### Reaching a target density in InP (zinc blende) by varying the share of In replaced by Ga

Goal: a density of 4.13 g/cm³ for InP (zinc blende), within 0.03 g/cm³, by choosing the share of In replaced by Ga. Method: MACE-MPA-0, run in MACE 0.3.16. Runs are available only at 0, 25, 50, 75 and 100 %.

We begin at 100 %. The result is 4.00 g/cm³. The search starts at the edge of the range of settings. That first value is already too low. So every remaining candidate lies on one side. Next comes 75 %. The result is 4.15 g/cm³. That result is close enough to the target of 4.13 g/cm³. The search stops here.